Which of 9 films with (11-20) faces has a surface energy of 0.441 J/m², within 0.090 J/m²? The surface energy is calculated with PBEsol in VASP, one candidate at a time. The following table lists the mean nearest-neighbour distance of the candidates. All values come from earlier calculations.

| candidate | crystal structure | film | mean nearest-neighbour distance (Å) |
|---|---|---|---|
| NiS(11-20) | NiAs type | 5.1 Å | 2.215 |
| NaSbTe2(11-20) | R-3m | 6.5 Å | 3.041 |
| ZrTiN2(11-20) | R-3m | 6.2 Å | 2.038 |
| Ga4CdSb4S(11-20) | R3m | 4.3 Å | 2.518 |
| Ni(11-20) | hcp | 6.1 Å | 2.361 |
| Al2NiCuPt(11-20) | P3m1 | 8.1 Å | 2.430 |
| CoCuSn(11-20) | P6_3/mmc | 4.2 Å | 2.581 |
| Al4Ag3(11-20) | R3m | 4.4 Å | 2.594 |
| ZrMoN2(11-20) | P-6m2 | 8.9 Å | 2.100 |

For films with (11-20) faces, a larger mean nearest-neighbour distance mostly goes with a lower surface energy. The search uses this trend to pick candidates.

For CoCuSn(11-20), the first candidate, the surface energy is 0.921 J/m². The value exceeds the target. A larger mean nearest-neighbour distance is called for. Al4Ag3(11-20) has 2.594 Å and gives 1.105 J/m². The calculation for Al4Ag3(11-20) moved away from the target. So the rule based on the mean nearest-neighbour distance does not always hold. The search proceeds. Since the result is too high, NaSbTe2(11-20) comes next. Its mean nearest-neighbour distance of 3.041 Å is larger. The calculation gives 0.485 J/m². This crystal meets the target of 0.441 J/m². No more candidates need testing.